## Adjusting the biaxial strain in the (001) plane to obtain a given mean nearest-neighbour distance in ZrHf3C2N2 (I4/mmm)

I looked for the biaxial strain in the (001) plane at which the mean nearest-neighbour distance of ZrHf3C2N2 (I4/mmm) reaches 2.2669 Å, within 0.0020 Å, by calculating it with PBEsol in VASP. Only -2.25, -1.5, -0.75 and 0 % can be used as settings.

I started at 0 %, which gives 2.2736 Å. At this point the result was too high. It is known that stretching a crystal usually moves its atoms apart, so the next run used -0.75 % and gave 2.2660 Å.

That is close enough to the target of 2.2669 Å, and no further runs were needed. An interpolation between the runs places exactly 2.2669 Å at about -0.661 %.